For BaTi2Sb2S (P4/mmm), runs with PBEsol in Quantum ESPRESSO 7.5 search for the strain along [001] under uniaxial stress that brings the mean nearest-neighbour distance to 2.6806 Å, within 0.0006 Å. At settings other than -0.8, 0, +0.8 and +1.6 %, no runs can be done.

With 0 % as the starting point, the value is 2.6731 Å. So far the result is too low. Because stretching a crystal usually moves its atoms apart, the search turns to +1.6 %. The run there gives 2.6805 Å. This falls within the tolerance, so the search for 2.6806 Å ends with two runs.